**Effect of pressure on the effective hole mass of MgPbS2 (P3m1)**

At which pressure does the effective hole mass of MgPbS2 (P3m1) reach 0.58 mₑ, within 0.01 mₑ? Calculations with optB86b-vdW in VASP answer this. The data set covers 0, 2, 4 and 8 GPa and no other settings.

The first run, at 0 GPa, gives 0.65 mₑ.

The first result, from an end setting, was too high. Settings on one side are all that is left. We try 4 GPa next. The result is 0.58 mₑ.

This matches the target of 0.58 mₑ within the tolerance. The search stops after two runs.